Aim of these runs: find the strain along the line at right angles to a shortest lattice vector under uniaxial stress at which the minimum optical phonon frequency of NbS2 (single layer) comes to 207.12 cm⁻¹ within 1.00 cm⁻¹. Method: r2SCAN, program: VASP. I can only run the calculations at -1, 0, +1 and +2 %.

Run 1, at +1 %, gives 195.32 cm⁻¹. The value is below the target, but one point is not enough to know which way to go. At -1 % I get 207.70 cm⁻¹. That is inside the tolerance, and I need no further runs. Interpolated between the runs, the value would be exactly 207.12 cm⁻¹ at roughly -0.91 %.